The aim is to find the biaxial strain in the (010) plane at which AlGa2In2P5 (Cm) has a strain normal to the plane of 1.7 %, to within 0.2 %. Calculations were performed with GFN1-xTB using tblite 0.8.0. Calculations are available only at the following settings: -2, -1, +1 and +2 %.

Starting at -1 %, the value obtained is 0.8 %.

As a crystal that is stretched in a plane usually gets thinner across it, and the value obtained so far was too low, the search continued with -2 %. The result was 1.6 %. As the result falls within the tolerance, the search is complete.